# Searching crystals that contain gadolinium for a target volume per atom

To identify which of 16 crystals that contain gadolinium has a volume per atom of 22.309 Å³ within 0.600 Å³, we calculate the candidates one at a time with PET-OMat-S in UPET 0.3.1. The table below lists the mean atomic mass of each candidate, which is known beforehand.

```
candidate          mean atomic mass (u)
GdAgGe (P-62m)                    112.6
GdNi2Si2 (I4/mmm)                  66.2
LiGdSe2 (R-3m)                     80.5
GdB2C2 (P4/mbm)                    40.6
GdMgHgPt (F-43m)                  144.3
GdCo5 (P6/mmm)                     75.3
GdAgPb (P6_3/mmc)                 157.4
GdGa3O6 (R3)                       46.2
GdMg2Pt9 (R-3m)                   163.5
GdBi (rock salt)                  183.1
NaGdInHg (P4/nmm)                 123.9
GdB6 (Pm-3m)                       31.7
GdTaO4 (P2/c)                      67.0
Gd2Mo2O7 (Fd-3m)                   56.2
GdYN2 (P-6m2)                      68.5
GdCuSn (P6_3mc)                   113.2
```

Earlier results for crystals that contain gadolinium show that those with a higher mean atomic mass mostly have a larger volume per atom, and this trend guides the choice among the candidates. The first candidate, GdNi2Si2, gives 15.190 Å³. Being below the target, this points to a crystal with a higher mean atomic mass, and GdCuSn, at 113.2 u, yields 22.218 Å³. The result identifies this crystal as the one sought.